### Finding the strain along [001] under uniaxial stress that gives KNaZn2F6 (Fm-3m) a chosen volume per atom

For KNaZn2F6 (Fm-3m), the question is which strain along [001] under uniaxial stress gives a volume per atom of 13.63 Å³ within 0.02 Å³. It is answered with PW91 calculations, run in SIESTA 5.4.2. For this question the available settings are -3, -1.5, 0, +1.5 and +3 %. No other values can be computed.

The first run, at 0 %, gives 13.53 Å³. It is known that stretching a crystal usually gives it more volume. As the value obtained so far is too low, the search moves to +3 %, and the result there is 13.72 Å³. Drawing a straight line through the two latest points puts the target at roughly +1.6 %. At +1.5 %, the nearest available setting, the result is 13.62 Å³. This is within the tolerance of the target, so the search ends after three runs.